## A target minimum direct gap among films that contain nitrogen

Among 11 films that contain nitrogen, the aim is to find one with a minimum direct gap of 0.445 eV, within 0.070 eV, calculating one candidate at a time with r2SCAN in the unnamed plane-wave code.

Values of the mean nearest-neighbour distance, known from earlier calculations, are collected below for all candidates.

| candidate | crystal structure | film | mean nearest-neighbour distance (Å) |
|---|---|---|---|
| MgSiN2(11-20) | P3m1 | 7.7 Å | 1.76 |
| Sc3AlN4(010) | C2/m | 4.7 Å | 2.01 |
| InN(10-10) | wurtzite | 9.3 Å | 2.10 |
| AlGa3PN3(010) | Cm | 5.0 Å | 1.93 |
| GaIn5N6(10-10) | P31m | 5.2 Å | 2.04 |
| Al2In2P3N(11-20) | P3m1 | 7.7 Å | 2.25 |
| Al2InN3(11-20) | P3m1 | 9.8 Å | 1.89 |
| Sc3GaIn2N6(010) | C2/m | 9.6 Å | 2.11 |
| SiGeN2O(100) | P2_1 | 19.1 Å | 1.68 |
| ScGaN2(10-10) | R-3m | 5.4 Å | 1.93 |
| AlGaPN(11-20) | R3m | 6.9 Å | 1.92 |

The choice of the next candidate draws on earlier results for films that contain nitrogen: there, a larger mean nearest-neighbour distance mostly accompanies a smaller minimum direct gap. For Sc3AlN4(010), the first candidate, the minimum direct gap comes out as 0.690 eV. With the value too high, GaIn5N6(10-10) follows, having a larger mean nearest-neighbour distance of 2.04 Å. It gives 0.479 eV. Since the result is close enough to the target of 0.445 eV, this is the crystal sought, found after two runs.